The question addressed here was at which pressure the lattice parameter b of LiTa2AgO6 (Cmmm) would equal 7.7767 Å to within 0.0100 Å. It was answered with PBE calculations in VASP. The grid of settings comprised 0, 3, 6 and 12 GPa only.

Starting at 0 GPa, we obtained 7.8292 Å. The run so far had given a value that was too high. The next setting, 6 GPa, was taken on the side indicated because pressure usually shortens the lattice parameters. It yielded 7.7239 Å. From the last two points, a linear estimate put the target at roughly 3.0 GPa. The closest setting, 3 GPa, was used next and gave 7.7739 Å. This lay close enough to the target of 7.7767 Å, and the search stopped after three runs.